### Volume per atom of Li2F (CdI2 type) as a function of strain along [11-20] under uniaxial stress

We want the strain along [11-20] under uniaxial stress that brings the volume per atom of Li2F (CdI2 type) to 12.41 Å³. A deviation of up to 0.01 Å³ is accepted. The runs use PBE, in CP2K 2026.2. Runs are only possible at -1.6, -0.8, 0, +0.8 and +1.6 %.

Run one, at 0 %, returns 12.27 Å³.

So far the value is too low. Since stretching a crystal usually gives it more volume, the search moves to +1.6 %. The result is 12.41 Å³. This is within the tolerance, so the search ends.